**A crystal with the chosen Fermi velocity among crystals that contain nickel**

This entry searches 13 crystals that contain nickel for one with a Fermi velocity of 4.692 ×10⁵ m/s, allowing 0.100 ×10⁵ m/s. I calculate candidates in turn with PBEsol, using GPAW. Earlier calculations already give the volume per atom for every candidate. These values are collected in the following table.

| candidate | structure | volume per atom (Å³) |
|---|---|---|
| NiCu2Bi | Heusler | 14.906 |
| CrFeNiCu | P4mm | 11.009 |
| NiSe | wurtzite | 17.889 |
| MnFeCoNi | Pmm2 | 10.645 |
| NiAu2Sn | Heusler | 16.565 |
| MnNiPt | P3m1 | 13.043 |
| NiAg | WC type | 13.618 |
| MgNiSb | half-Heusler | 18.037 |
| MnNiPdGe | F-43m | 13.148 |
| NiRu3 | Pmmm | 12.682 |
| CoNi3 | I4/mmm | 10.434 |
| MnGaNiPt | F-43m | 13.248 |
| NiCu | P-3m1 | 10.899 |

Earlier results for crystals that contain nickel show that those with a larger volume per atom mostly have a higher Fermi velocity. This guides the choice of the next candidate.

The calculation for NiCu, the first candidate, gives 2.618 ×10⁵ m/s.

Too low, so I pick NiCu2Bi, whose volume per atom is larger at 14.906 Å³. Its result is 6.008 ×10⁵ m/s.

The last two results, on a straight line, call for a volume per atom near 13.350 Å³. MnGaNiPt comes closest with 13.248 Å³ and gives 4.723 ×10⁵ m/s.

With this, the crystal that meets the target of 4.692 ×10⁵ m/s is found, and the search ends.